The biaxial strain in the (001) plane at which the extinction coefficient at 589 nm of Cu2HgSnSe4 (I-42m) reaches 1.306, within 0.010, is determined from calculations with vdW-DF2 in VASP 6.6.1. Prior to these calculations, all structures had been relaxed with r2SCAN. Runs are possible at -1.2, 0, +1.2 and +2.4 % only, and no other settings were considered.

At 0 %, a value of 1.248 is obtained. A second run is required because the first value lies below the target and a single point does not indicate the direction. At +2.4 %, 1.109 is obtained. The straight line through the two latest values crosses the target at roughly -1.0 %. Accordingly, -1.2 % is chosen as the nearest available setting, and 1.312 is obtained. This result meets the target within the tolerance. The search was accordingly concluded, three runs having been made in all.